This memo reports a search among 10 crystals that contain nitrogen for one with a minimum direct gap of 6.7 eV, to within 0.2 eV. Candidates are calculated one after another with HSE06@PBE using GPAW 26.7.0. Before these calculations, all structures were relaxed using LDA.

The mean atomic mass of every candidate is already known and is listed below.

| candidate | structure | mean atomic mass (u) |
|---|---|---|
| Sn3N4 | P6_3/m | 58.88 |
| Hf3N4 | Fd-3m | 84.50 |
| GaAlN2 | Pmc2_1 | 31.18 |
| Li2TaSbN4 | C2/m | 46.58 |
| SiGeN2O | Cm | 28.95 |
| Al3InN4 | Pm-3m | 31.47 |
| GaInN2 | Pmn2_1 | 53.14 |
| H4NF | P6_3mc | 6.17 |
| Si2N2O | Cmc2_1 | 20.04 |
| Si3Ge3N8 | R3 | 29.59 |

Within crystals that contain nitrogen, the mean atomic mass and the minimum direct gap have tended to move in opposite directions: those with a higher mean atomic mass mostly have a smaller minimum direct gap. This informs the choice. First up is GaAlN2, at 4.6 eV. The value is below target. A lower mean atomic mass should help, so H4NF (mean atomic mass 6.17 u) was run next and gives 8.5 eV. Drawing a straight line through the last two points places the target near a mean atomic mass of 17.71 u. Si2N2O (20.04 u) is nearest among those left and gives 6.6 eV. Since this crystal fits, the search stops after three runs.